### Setting the volume per atom of FeCo2NiB4 (Amm2) by adjusting the strain along [001] under uniaxial stress

The aim of this search is to find the strain along [001] under uniaxial stress at which the volume per atom of FeCo2NiB4 (Amm2) reaches 7.699 Å³, within 0.005 Å³. The question is answered with PBEsol calculations in VASP. For this question, the available settings are -1.2, 0, +1.2 and +2.4 %. Runs at any setting in between cannot be made.

The search begins at 0 %, where the result is 7.663 Å³.

Stretching a crystal usually gives it more volume, as is known from physics. With the current value too low, this fixes the side on which the next setting lies, and +1.2 % was therefore run. Its result was 7.697 Å³. This is within the tolerance, and the search ends here after two runs.